Objective: one of 9 crystals of two elements with a band gap of 5.356 eV, to within 0.200 eV. Method: GLLB-SC in GPAW, one candidate per run. Input structures were relaxed with r2SCAN+D3(BJ) in a separate step. The candidates and their known mean atomic mass:

<table>
<tr><th>candidate</th><th>structure</th><th>mean atomic mass (u)</th></tr>
<tr><td>SnBr4</td><td>P-43m</td><td>87.7</td></tr>
<tr><td>PI3</td><td>R-3</td><td>102.9</td></tr>
<tr><td>As2O3</td><td>Fd-3m</td><td>39.6</td></tr>
<tr><td>SnI4</td><td>P-43m</td><td>125.3</td></tr>
<tr><td>CuI</td><td>P4/nmm</td><td>95.2</td></tr>
<tr><td>PtO2</td><td>CdI2 type</td><td>75.7</td></tr>
<tr><td>CdCl2</td><td>R-3m</td><td>61.1</td></tr>
<tr><td>MgCl2</td><td>Pmma</td><td>31.7</td></tr>
<tr><td>SnCl4</td><td>P-43m</td><td>52.1</td></tr>
</table>

Candidates are ordered using a trend found earlier for crystals of two elements, in which a higher mean atomic mass mostly goes with a smaller band gap.

Initial candidate: PtO2, with 2.396 eV. The result is too low. Next is a crystal with a lower mean atomic mass: MgCl2, with 31.7 u. It gives 8.077 eV. The last two points, taken as linear, give a mean atomic mass of about 52.8 u for the target. The nearest remaining candidate, SnCl4 with 52.1 u, gives 5.392 eV. This crystal meets the criterion. The search ends after three runs.